We search for the biaxial strain in the (001) plane that sets the volume per atom of TaNO (C2/m) to 13.616 Å³ within 0.030 Å³. Each run uses PBEsol in VASP. Calculations are available only at 0, +1, +2 and +3 %.

The initial setting is 0 %. It yields 13.426 Å³.

The current result is too low. It is known that stretching a crystal usually gives it more volume. This points to +1 %, which yields 13.619 Å³. With this result inside the tolerance, the search stops.